### Which of the films that contain chlorine comes closest to a target ionisation energy?

Calculations with HSE06@PBE in GPAW 26.7.0, one candidate at a time, are used to find which of 8 films that contain chlorine has an ionisation energy of 6.53 eV, within 0.06 eV. The structures were not relaxed with the same method: that step was done earlier with PBE. The table below lists the band gap for each candidate, taken from earlier calculations.

| candidate | crystal structure | film | band gap (eV) |
|---|---|---|---|
| LiCl(110) | rock salt | 14.6 Å | 6.43 |
| Ag2BrCl(11-20) | R-3m | 6.1 Å | 2.15 |
| K2PdCl6(111) | Fm-3m | 23.0 Å | 2.43 |
| AgCl(001) | rock salt | 16.8 Å | 2.49 |
| Li4Cl3F(10-10) | – | 14 Å, F at the surface | 6.99 |
| LiAg3Cl4(100) | C2/m | 19.1 Å | 3.02 |
| Ca2NCl(11-20) | P-3m1 | 3.6 Å | 1.76 |
| CaClF(11-20) | P6_3/mmc | 5.9 Å | 6.40 |

For films that contain chlorine, earlier results suggest that the ionisation energy tends to be higher when the band gap is larger. We let this guide the search.

1. For the first candidate, LiCl(110), we obtain an ionisation energy of 7.79 eV.
2. Since the value is too high, we look for a smaller band gap. LiAg3Cl4(100), at 3.02 eV, gives 7.16 eV.
3. Too high. We therefore choose Ag2BrCl(11-20), whose band gap is smaller (2.15 eV), and find 6.63 eV.
4. Drawing a straight line through the last two points, we expect the target near a band gap of 1.99 eV. The closest remaining candidate is Ca2NCl(11-20), at 1.76 eV, which yields 3.45 eV.

After four runs, the search ends without finding the crystal. The rule we followed and the values already computed point to a band gap somewhere between 1.76 eV and 2.15 eV. None of the remaining candidates lies in that window. Of all the results, that of Ag2BrCl(11-20) came closest, at 6.63 eV.